Biaxial strain in its plane as a means of setting the mean nearest-neighbour distance of MoS2 (single layer)

Using UPET with PET-OMat-S, we determine the biaxial strain in its plane at which the mean nearest-neighbour distance of MoS2 (single layer) comes to 2.416 Å, allowing a tolerance of 0.001 Å. Runs are limited to -2, -1, 0, +1 and +2 %, and no intermediate settings are available.

Starting at -1 %, we obtain 2.412 Å. Physically, stretching a crystal usually moves its atoms apart. As the value so far is too low, the next run was made with 0 %, which yields 2.416 Å. The result is within the tolerance of the target value, so no further runs are needed.